We want the maximum zone-centre phonon frequency without LO shift of LuSi2 (P6/mmm) to be 394 cm⁻¹, within 2 cm⁻¹. The question is which biaxial strain in the (0001) plane gives this. Calculations with PBE in Quantum ESPRESSO answer it. Only the following settings can be computed: 0, +0.5, +1 and +1.5 %.

First, a run at 0 %. This gives 405 cm⁻¹. Since the first run sits at the end of the range and gives a value that is too high, only one direction is open. We try +0.5 %. This gives 393 cm⁻¹. This value is close enough to the target of 394 cm⁻¹. The search stops here. Between the runs, interpolation puts the exact value of 394 cm⁻¹ at about +0.458 %.